To locate the pressure that brings the volume per atom of Nb (bcc) to 16.6 Å³ (tolerance 0.1 Å³), we carried out a series of PBE calculations with GPAW 26.7.0. Calculations are available only at the following settings: 0, 4, 8 and 16 GPa.

The first setting, 0 GPa, gives a value of 18.1 Å³. Because pressure lowers the volume per atom, a value that is too high indicates on which side the target lies. The next run was therefore made at 4 GPa and yielded 17.7 Å³. A straight line through the last two runs reaches the target at about 15.0 GPa. The nearest available setting, 16 GPa, gives 16.7 Å³. The tolerance is thus satisfied, and the search terminates after three runs.